The question here is at which strain along [110] under uniaxial stress the volume per atom of Si5Ge3 (P-43m) comes to 21.510 Å³, to within 0.010 Å³. Calculations with SevenNet-0 in SevenNet are used to find it. The settings open to us are limited to -2.25, -1.5, -0.75 and 0 %, so only these can be considered.

At -1.5 %, the first calculation yields 21.380 Å³.

We know that stretching a crystal usually gives it more volume. With the current value too low, this points to -0.75 % as the next setting, and the run there gives 21.444 Å³.

By a linear estimate through the last two runs, the target lies near +0.02 %. The run at 0 %, the nearest available setting, gives 21.509 Å³.

This is within the tolerance, so the search ends here.